The task: among 10 crystals that contain zirconium, find a crystal with a density of 9.8 g/cm³, within 0.2 g/cm³. VASP 6.6.1 with SCAN+rVV10 calculates one candidate after another. For every candidate, we already know the mean atomic mass, listed here:

```
candidate  structure  mean atomic mass (u)
Zr2Mo2C3N       R-3m                    53
ZrTiO4         I-4m2                    34
Zr3TaC4         Cmmm                    63
ZrHfN2          R-3m                    74
Zr2V2C3N        R-3m                    42
Zr3NbC4         Cmmm                    52
Zr2N2O        I4/mmm                    45
Zr2Hf2C3N       R-3m                    74
ZrSi3Ge3C       P3m1                    51
Zr2Ni         I4/mcm                    80
```

Earlier results for crystals that contain zirconium guide the search. In these crystals, the density is mostly higher when the mean atomic mass is higher.

The search starts with ZrTiO4, whose density comes out as 4.4 g/cm³. The result lies below the target. We therefore turn to Zr2Hf2C3N, whose mean atomic mass of 74 u is higher, and obtain 9.9 g/cm³. The search ends with Zr2Hf2C3N, whose value of 9.9 g/cm³ meets the target. In total it needs two runs.